## The band gap across crystals that contain fluorine and the choice of a candidate

The task is to identify, among 12 crystals that contain fluorine, a crystal whose band gap equals 2.0 eV within 0.3 eV. Calculations are performed with r2SCAN in the unnamed plane-wave code for one candidate at a time. The starting point is the volume per atom of the candidates, taken from earlier calculations and given in the following table.

\begin{tabular}{lrr}
\hline
candidate & structure & volume per atom (Å³) \\
\hline
KRb2TlF6 & Fm-3m & 20.0 \\
Sc3F & Cu3Au type & 22.1 \\
BaZnPF & P4/nmm & 20.4 \\
NaF & zinc blende & 16.2 \\
AgReF6 & R-3 & 13.1 \\
KF & CsCl type & 16.1 \\
Ca2F & P6/mmm & 34.1 \\
Rb2KAsF6 & Fm-3m & 18.7 \\
Ca3MgF8 & Cmmm & 12.5 \\
Na2BrF & R-3m & 18.8 \\
LiF & rock salt & 7.9 \\
BiF3 & ReO3 type & 23.2 \\
\hline
\end{tabular}

For crystals that contain fluorine, earlier results indicate that a larger volume per atom mostly comes with a smaller band gap, so the next candidate is picked accordingly.

The search starts with Sc3F, whose band gap is calculated to be 0.0 eV. This is too low, so the next candidate should have a smaller volume per atom. We choose Rb2KAsF6, whose volume per atom is 18.7 Å³, and obtain 5.0 eV. The straight line through the last two results hits the target near 20.7 Å³ in volume per atom. Of the crystals left, BaZnPF is nearest, with 20.4 Å³. It comes out at 0.7 eV. By a straight line through the last two results, the target lies near a volume per atom of 19.9 Å³. KRb2TlF6 comes closest among the rest (20.0 Å³) and gives 4.5 eV. With the target set at 2.0 eV, the computed values and the rule behind the search indicate that the crystal sought should have a volume per atom somewhere between 20.0 Å³ and 20.4 Å³. None of the untried candidates lies in that range, so the search ends after four runs. The result that came nearest was 0.7 eV, obtained for BaZnPF.